Finding the share of In replaced by Y that gives GaInN2 (P3m1) a set lattice parameter a

At which share of In replaced by Y does the lattice parameter a of GaInN2 (P3m1) come to 3.3859 Å, within 0.0080 Å? We find out with PBEsol in Quantum ESPRESSO. Only a fixed set of settings is available: 0, 33.3, 66.7 and 100 %.

The search starts at 66.7 %, with a result of 3.4328 Å. The result lies too high. A single run cannot show the trend. We test 100 % and get 3.5193 Å. Fit a straight line to the last two points. It predicts the target at about 49 %. At 33.3 %, the nearest setting, we obtain 3.3839 Å. That is close enough to 3.3859 Å, and we stop here after three runs.